We search 11 crystals of three elements for one with an effective electron mass of 1.053 mₑ within 0.040 mₑ, calculating effective electron mass with BLYP in SIESTA for one candidate at a time. All structures had been relaxed with PBE prior to these calculations.

For each candidate, the band gap is available from earlier calculations and is given in the table below.

| candidate | structure | band gap (eV) |
|---|---|---|
| CaZnO2 | Cm | 2.0 |
| HfPb3F10 | Pmmm | 3.3 |
| MgZn4O5 | R3m | 1.2 |
| Al3B5N8 | C2 | 3.0 |
| Zr3Ge3N8 | R3 | 1.2 |
| Al4P3N | R3m | 0.5 |
| Tl3As5O9 | P31m | 3.0 |
| Mg3PbS4 | R3m | 1.6 |
| AlBO3 | R-3c | 6.0 |
| Sc3B5N8 | C2 | 2.6 |
| ScBO3 | R-3c | 4.2 |

For crystals of three elements, a larger effective electron mass is mostly found together with a larger band gap, according to earlier results. Candidates are chosen accordingly.

1. Starting with MgZn4O5, the effective electron mass is 0.204 mₑ.
2. The result is too low. Next is a crystal with a larger band gap: ScBO3, with 4.2 eV. It gives 1.570 mₑ.
3. Since the result is too high, the next candidate has a smaller band gap. Sc3B5N8, with 2.6 eV, gives 1.056 mₑ.

This crystal is therefore identified as the one sought, and no further candidates are examined.